The task is to find the strain along [100] under uniaxial stress for which the mean nearest-neighbour distance of Y2Sc4AlN7 (Imm2) equals 2.236 Å, allowing 0.001 Å. Runs are done with PET-OMAD-S in UPET 0.3.1. The available settings are 0, +1, +2 and +3 %. No runs are possible between or beyond them.

Starting at 0 % gives 2.218 Å.

As the value is too low and stretching a crystal usually moves its atoms apart, the search moves to +2 %. This gives 2.230 Å.

Drawing a straight line through the last two points puts the target near +3.0 %. The closest setting on offer is +3 %. Result: 2.236 Å.

This is close enough to 2.236 Å, so the search ends here, after three runs.